We searched 15 crystals that contain nitrogen for one with a Debye temperature of 369 K (within 30 K). Candidates were calculated one after another with HSE06 in the unnamed plane-wave code. From earlier calculations we had the following values of volume per atom for the candidates.

```
candidate,structure,volume per atom (Å³)
TaMo2N3,R32,10.143
Ge5SnN8,Pm,12.966
Hf2AlN,R-3m,15.725
TaW2N3,R32,10.240
TaWMo2N4,Amm2,10.120
Zn3GaN4,P-43m,11.791
Ti2N2O,Cmc2_1,16.200
TiGeN2O,Cc,15.335
VN,WC type,8.276
AlWN2,P3m1,10.955
Y3CdN,Pm-3m,22.458
Cr2N,P-31m,9.224
Ti3C2N,I4/mmm,9.731
VW2N3,R32,9.484
HfTi2N,Cmmm,14.756
```

We used a trend from earlier results for crystals that contain nitrogen: those with a larger volume per atom mostly have a lower Debye temperature.

First calculated was VN, with a Debye temperature of 1104 K.

Too high. The next candidate, Y3CdN, had a larger volume per atom of 22.458 Å³ and came out at 398 K.

It was within the tolerance, so this crystal was the one sought and the search stopped.